Here the task is to find which share of Si replaced by Sn gives ZrSi3O8 (Fmm2) a band gap of 4.8 eV, within 0.1 eV, and PBE calculations in CP2K do the work. Keep in mind, though, that runs are possible at 0, 33.3, 66.7 and 100 % and nowhere in between.

The first run is at 33.3 %, and it comes out at 3.6 eV. We're too low, and we need a second point to see the trend, so we run at 100 %. The result is 2.6 eV. Since the value moved away from the target, we go to the other side, at 0 %, and the result is 4.8 eV. That is close enough, and with three runs made the search is finished.

Here are all of those runs again, listed in the order we did them.

```
share replaced (%)  band gap (eV)
33.3                          3.6
100                           2.6
0                             4.8
```